This page records a search among 9 crystals of four elements for a lattice thermal conductivity at 300 K of 11.5 W/(m K), within 1.0 W/(m K). Each candidate is calculated in turn with PET-MAD-S 1.6 in UPET.

For reference, transverse speed of sound is listed below for all candidates, taken from calculations made earlier.

| candidate | structure | transverse speed of sound (km/s) |
|---|---|---|
| Al3In2As3P2 | R3m | 2.93 |
| ScAl2GaN4 | P-42m | 4.71 |
| AlInSbP | Pmm2 | 2.49 |
| GaIn5BiP5 | Pmm2 | 2.21 |
| YAl2InN4 | I-4 | 3.61 |
| Tl2CuAgTe4 | I-4 | 1.42 |
| Al2GaAs2P | I-4m2 | 3.32 |
| Al2InAsP2 | P3m1 | 3.16 |
| Al3Ga3Sb5As | P3m1 | 2.54 |

Earlier results for crystals of four elements show that those with a higher transverse speed of sound mostly have a higher lattice thermal conductivity at 300 K. This was used to guide the choice of candidates.

The search is started with GaIn5BiP5. Its lattice thermal conductivity at 300 K is found to be 5.9 W/(m K). The value lies below the target, and a candidate with a higher transverse speed of sound is taken: Al3Ga3Sb5As (2.54 km/s), which gives 25.4 W/(m K). Following a straight line through the last two results, a transverse speed of sound of about 2.30 km/s should fit. AlInSbP, with 2.49 km/s, is the nearest remaining and gives 19.3 W/(m K). Search outcome: no match. According to the guiding rule and the values computed so far, the wanted crystal should have a transverse speed of sound in the range 2.21 km/s to 2.49 km/s. No candidate left untested falls within this range. The closest value, 5.9 W/(m K), was given by GaIn5BiP5.